## Searching crystals of space group P4/mmm for one with the wanted Debye temperature

My goal was to find, among 16 crystals of space group P4/mmm, one whose Debye temperature comes to 517 K within 7 K. I ran SevenNet-l3i5+D3(BJ) calculations in SevenNet for one candidate at a time.

These are the candidates, each with its known mean atomic mass:

\begin{tabular}{lr}
\hline
candidate & mean atomic mass (u) \\
\hline
NaYSn2O6 & 44.53 \\
TaAlPb2O6 & 71.83 \\
RbHf2AlO6 & 56.54 \\
LaAl2BiO6 & 49.78 \\
KNaTa2O6 & 52.00 \\
Sr2NbAlO6 & 39.11 \\
Ba2TaAlO6 & 57.86 \\
Ba2ZrSnO6 & 58.06 \\
RbNaTa2O6 & 56.64 \\
Ba2ZrPbO6 & 66.91 \\
TiSnPb2O6 & 67.70 \\
LaLuAl2O6 & 46.38 \\
SrMgO2 & 35.98 \\
NaLiTa2O6 & 48.78 \\
Ca2TaAlO6 & 38.41 \\
NaSn2BiO6 & 56.54 \\
\hline
\end{tabular}

The choice was guided by earlier results on crystals of space group P4/mmm: those with a higher mean atomic mass mostly have a lower Debye temperature.

I began with NaLiTa2O6 and found a Debye temperature of 566 K. Too high. Next I took RbNaTa2O6, whose mean atomic mass is higher (56.64 u), and got 535 K. A linear estimate from the two latest results gives a mean atomic mass near 61.20 u. I picked Ba2ZrSnO6, whose mean atomic mass of 58.06 u is closest, and found 508 K. As the last result was too low, the search moved to a lower mean atomic mass and took Ba2TaAlO6 (57.86 u), giving 521 K. That makes this the crystal I was after, matching 517 K closely enough.